# Control of electron affinity in HfO2 (P4_2/nmc) by thickness of a film with (100) faces

At which thickness of a film with (100) faces does the electron affinity of HfO2 (P4_2/nmc) reach 1.367 eV, within 0.010 eV? This is answered by calculations with HSE06@PBE in GPAW. The crystal structures were relaxed beforehand with PBEsol. Runs can be carried out at 3.6, 5.3, 7.1 and 8.9 Å, and at no other setting.

Starting at 3.6 Å, the calculation gives 1.601 eV. An extreme setting was used first, and the value it produced is above the target. Because no setting lies further out, the search proceeds inward to 5.3 Å, which gives 1.593 eV.

The direction was right, but the value is still short of the target. A run further along, at 7.1 Å, gives 1.457 eV. The last step went in the right direction but not far enough. The next run is at 8.9 Å, further on, and gives 1.361 eV. This agrees with the target of 1.367 eV to within the tolerance, which ends the search after four runs.